Using PBE in CP2K, we search 16 crystals of space group I4/mmm that contain arsenic for one with a density of 7.85 g/cm³, allowing a deviation of 0.20 g/cm³. Candidates are calculated one at a time. The following table shows the known mean atomic mass of each candidate.

```
candidate   mean atomic mass (u)
BaRu2As2                   97.86
BaNi2As2                   80.91
CaFe2As2                   60.32
WAs2                      111.23
PbSb2As2O9                 53.18
Bi4As                     182.17
LaNi2As2                   81.23
LaPd2As2                  100.32
Ta2PbAs2O9                 61.64
NbAs2                      80.92
BaCr2As2                   78.23
SrNi2As2                   70.97
CaPd2As2                   80.55
Pb4As                     180.74
Nb2PbAs2O9                 49.06
SrPd2As2                   90.06
```

For crystals of space group I4/mmm that contain arsenic, a higher mean atomic mass has mostly gone together with a higher density in earlier results, and this helps us decide which candidate to try.

A first calculation for Bi4As gives 10.00 g/cm³.

Since the result is above the target, we look for a lower mean atomic mass. WAs2, at 111.23 u, gives 9.69 g/cm³.

The value lies above the target. We therefore choose a crystal with a lower mean atomic mass, namely Ta2PbAs2O9 (61.64 u), which gives 8.04 g/cm³.

This result meets the tolerance, so this crystal is the one we wanted.